# Finding a wanted density of states near the Fermi level among crystals of space group P2/m

The aim is to find which of 10 crystals of space group P2/m has a density of states near the Fermi level of 0.10 states/eV per atom, within 0.02 states/eV per atom. The density of states near the Fermi level is calculated with LAK in VASP, one candidate at a time. Before these calculations, the structures had been relaxed with PBEsol.

The mean atomic mass of each candidate is already known and is listed in the table below.

```
candidate  mean atomic mass (u)
Ni3AuSn4                  106.0
CoNi2Cu                    60.0
MnCrB8                     19.3
HfNb2MoN4                  64.5
MnCoAs4                    68.9
HfTi2NbN4                  52.9
FeNi2Pt                    92.1
AlSbP2Br2                  61.7
TiNb2MoN4                  48.2
CoNi2Pt                    92.8
```

The choice is guided by earlier results for crystals of space group P2/m, in which a higher mean atomic mass was mostly accompanied by a higher density of states near the Fermi level.

The first candidate is Ni3AuSn4, whose density of states near the Fermi level comes out as 0.46 states/eV per atom.

Since the result is above the target, a crystal with a lower mean atomic mass is chosen next. This is CoNi2Cu, whose mean atomic mass is 60.0 u, and its result is 0.66 states/eV per atom.

With CoNi2Cu, the result moves away from the target rather than toward it. The mean atomic mass is evidently not all that counts, and further candidates are needed. Because the last result is too high, the search moves to a crystal with a lower mean atomic mass, namely MnCrB8 (19.3 u). The result is 0.09 states/eV per atom.

For MnCrB8, the result of 0.09 states/eV per atom agrees with 0.10 states/eV per atom within the tolerance, completing the search after three runs.